Target substitution energy: 1.6 eV, within 0.2 eV. Candidates: 15 bismuth-doped crystals. Calculated one by one, PBEsol, VASP 6.6.1.

Distance to the site's neighbours of the candidates, from earlier calculations:

| candidate | crystal structure | defect | mean distance to neighbours (Å) |
|---|---|---|---|
| Rb2PtCl4 | P4/mmm | Bi-doped, cell of 28 atoms | 2.705 |
| V2Pb3O8 | C2 | Bi-doped, cell of 26 atoms | 2.553 |
| Zr3SiGe2N8 | Imm2 | Bi-doped, cell of 28 atoms | 2.335 |
| MgZnSn2O6 | R3 | Bi-doped, cell of 40 atoms | 2.243 |
| SnSiO4 | C222_1 | Bi-doped, cell of 24 atoms | 2.117 |
| Si5Sn | I-4m2 | Bi-doped, cell of 30 atoms | 2.654 |
| Sc2ZnSnO6 | R3 | Bi-doped, cell of 40 atoms | 2.247 |
| TaNb2CN2 | P3m1 | Bi-doped, cell of 24 atoms | 2.432 |
| Ti3VO8 | Cmmm | Bi-doped, cell of 24 atoms | 2.249 |
| Zr3HfO8 | Pmm2 | Bi-doped, cell of 24 atoms | 2.195 |
| NbP2O7 | Pa-3 | Bi-doped, cell of 40 atoms | 2.326 |
| CdPbTe2 | R-3m | Bi-doped, cell of 28 atoms | 3.104 |
| MgMnTeSe | Cm | Bi-doped, cell of 32 atoms | 2.960 |
| RhIr3O8 | Cmmm | Bi-doped, cell of 24 atoms | 2.140 |
| Al4SbAs3 | Pmm2 | Bi-doped, cell of 32 atoms | 2.676 |

For bismuth-doped crystals, a larger distance to the site's neighbours mostly goes with a lower substitution energy. That is from earlier results. We use it to pick the next candidate. Run 1 is Bi-doped TaNb2CN2. Its substitution energy comes out at 6.8 eV. Over target, so larger distance to the site's neighbours next. Candidate Bi-doped MgMnTeSe, distance to the site's neighbours 2.960 Å. Result: 0.6 eV. Too low a result points to a smaller distance to the site's neighbours, and Bi-doped Rb2PtCl4, at 2.705 Å, is calculated next, yielding -0.5 eV. Bi-doped Rb2PtCl4 breaks the trend. Cannot rely on distance to the site's neighbours alone. Search goes on. Under target, so smaller distance to the site's neighbours next. Candidate Bi-doped V2Pb3O8, distance to the site's neighbours 2.553 Å. Result: 1.5 eV. That matches the target of 1.6 eV. This is the crystal we looked for.